Among 10 crystals that contain magnesium, the search is for a crystal with a minimum direct gap of 1.29 eV, within 0.10 eV, and the candidates are taken one by one and calculated with HISS+SOC using the unnamed code. The geometries were not relaxed anew here, but taken from an earlier relaxation with r2SCAN. The search can draw on the mean atomic mass, known for every candidate and set out in the table below.

```
candidate	mean atomic mass (u)
MgZn2O3 (Cmc2_1)	33.84
Mg2Ge2Sb3P (C2)	73.77
Mg2TaN3 (C2/m)	45.26
Mg2ZnCd2Te5 (R3m)	97.68
MgZn2Te3 (Cmc2_1)	89.64
Mg2Cd2HgTe5 (R3m)	111.20
Mg2GaCuSe4 (I-42m)	62.22
Mg4Bi2O (I4/mmm)	75.88
Mg2BeCd2Te5 (R3m)	92.04
MgZn2S3 (Cmc2_1)	41.87
```

For crystals that contain magnesium, earlier results indicate that a higher mean atomic mass mostly comes with a smaller minimum direct gap. This relation is used to direct the search.

The search begins with Mg2TaN3, whose minimum direct gap comes out as 3.10 eV. The result lies above the target, so the next candidate should have a higher mean atomic mass. This is MgZn2Te3, whose mean atomic mass is 89.64 u, and it yields 2.58 eV. Since this is too high, a crystal with a higher mean atomic mass is taken next: Mg2Cd2HgTe5, with a mean atomic mass of 111.20 u, which gives 1.25 eV. With this result, the crystal in question is identified as the one that was sought, after three runs in total.